Among 14 crystals that contain niobium, one was sought whose density came to 4.580 g/cm³, to within 0.200 g/cm³. The candidates were calculated one by one with r2SCAN, using VASP. Already known for all candidates was the mean atomic mass, as shown in the following table.

```
candidate         structure  mean atomic mass (u)
LiNb2AlO6              Pmm2                 31.57
NbCu5                  R-3c                 68.44
Ta2NbIr             Heusler                161.76
NbWSiC                  R3m                 79.21
Hf2TiNbO8                Cm                 52.15
NaNb4O5F             P4/mmm                 44.87
Nb2Co3Ru           P6_3/mmc                 77.28
Nb4CoP               P4/mcc                 76.92
HfTaNb2C4               R3m                 74.16
ZrTi2NbSi6Ge2            C2                 49.47
Nb6SnPb                Pm-3                110.42
NbGaO4                 C2/m                 37.77
NbRuAs         half-Heusler                 89.63
NbBiO4                I-4m2                 60.98
```

Among crystals that contain niobium, a higher mean atomic mass had mostly gone with a higher density in earlier results. The choice of candidates followed this trend.

The first candidate was NbRuAs, whose density came out at 8.536 g/cm³.

Since the result was too high, the search moved to NaNb4O5F, a crystal with a lower mean atomic mass of 44.87 u. Its value was 5.767 g/cm³.

Too high a value led to LiNb2AlO6, whose mean atomic mass of 31.57 u was lower. The calculation gave 4.546 g/cm³.

With this, the crystal in question had been found, and the search concluded.